Selection of films with (001) faces by minimum direct gap

Which of 15 films with (001) faces has a minimum direct gap of 3.172 eV, within 0.200 eV? The minimum direct gap is calculated for one candidate at a time with r2SCAN+D3(BJ)-ATM in the unnamed code. For each candidate, the mean nearest-neighbour distance is known from earlier calculations. The values follow.

| candidate | crystal structure | film | mean nearest-neighbour distance (Å) |
|---|---|---|---|
| ScN(001) | rock salt | 11.3 Å | 2.1966 |
| LaScO3(001) | Pnma | 11.3 Å | 2.1226 |
| Mg4Zn3O7(001) | C2/m | 13.4 Å | 2.0409 |
| SiGeN2O(001) | P2_1 | 14.4 Å | 1.6907 |
| Zr5Si5S4O16(001) | – | 13 Å, S at the surface | 1.7907 |
| Zr5Si5Se4O16(001) | – | 13 Å, Se at the surface | 1.8099 |
| ZrSiO4(001) | – | 13 Å, O at the surface | 1.7282 |
| NbGaO4(001) | P2/c | 7.4 Å | 1.8873 |
| CaSO4(001) | Cmcm | 10.5 Å | 1.6163 |
| ScVO4(001) | I4_1/a | 13.2 Å | 1.7881 |
| LaBiO4(001) | C2/c | 4.1 Å | 2.1459 |
| YSc2N3(001) | Cmcm | 7.0 Å | 2.2082 |
| Li2TiF6(001) | P4_2/mnm | 4.5 Å | 1.8760 |
| TaAlO4(001) | C2/m | 12.3 Å | 1.8589 |
| ThGeO4(001) | I4_1/a | 11.5 Å | 1.8618 |

Among films with (001) faces, those with a larger mean nearest-neighbour distance mostly have a smaller minimum direct gap. The search uses this as a guide. The first run is for ScN(001). Its minimum direct gap is 0.371 eV. Too low. NbGaO4(001) is chosen next for its smaller mean nearest-neighbour distance of 1.8873 Å. The result is 3.087 eV. The search ends with this crystal, after two runs. Its result is within the tolerance.